# Search over biaxial strain in the (001) plane for the volume per atom of PdPtSi (half-Heusler)

At which biaxial strain in the (001) plane does the volume per atom of PdPtSi (half-Heusler) reach 15.29 Å³, within 0.02 Å³? Calculations with PBEsol in Quantum ESPRESSO 7.5 answer this. Values are available at -1.5, 0, +1.5 and +3 %. Other settings have no entries.

At 0 %, the first run gives 15.14 Å³. The last value was too low. It is known that stretching a crystal usually gives it more volume. The next run therefore uses +1.5 %, and the result is 15.29 Å³. The result is within the tolerance, so no further run is needed.